The question addressed here is which of 12 films that contain nitrogen reaches an ionisation energy of 4.929 eV, allowing a deviation of 0.100 eV. Candidates were calculated singly with PBE in VASP 6.6.1. Before these calculations, all structures were relaxed with PBEsol. Values of the band gap from earlier calculations are available for all candidates and are shown in the table.

```
candidate           crystal structure                     film  band gap (eV)
ScAlInN3(11-20)                  P3m1                    9.4 Å           0.38
InAlN2(11-20)                     R3m                    9.9 Å           0.94
LiMgN(001)                       Pnma                   10.0 Å           0.42
Al2PN(11-20)                      R3m                    8.6 Å           0.71
Si2N2O(010)                         –    8 Å, N at the surface           3.04
Ge2N2O(010)                    Cmc2_1                    5.8 Å           1.54
Si15Sb2N18(0001)                    –   7 Å, Sb at the surface           1.50
Sc2AlN3(001)                     Immm                   18.3 Å           0.64
ScIn2N3(110)                        –  11 Å, Sc at the surface           0.63
AlBN2(11-20)                        –   8 Å, Al at the surface           2.43
Al5Ga3B2N10(11-20)                  –    8 Å, B at the surface           2.22
SrSiN2(010)                    P2_1/c                    7.3 Å           1.86
```

In earlier results for films that contain nitrogen, crystals with a larger band gap have mostly shown a higher ionisation energy. This observation is used to choose among the candidates. The value obtained for InAlN2(11-20), the starting candidate, is 5.175 eV. To lower the result, a candidate with a smaller band gap is needed. Al2PN(11-20), at 0.71 eV, gives 4.977 eV. The result falls within the tolerance, so this crystal is the one that was looked for, and the search ends after two runs.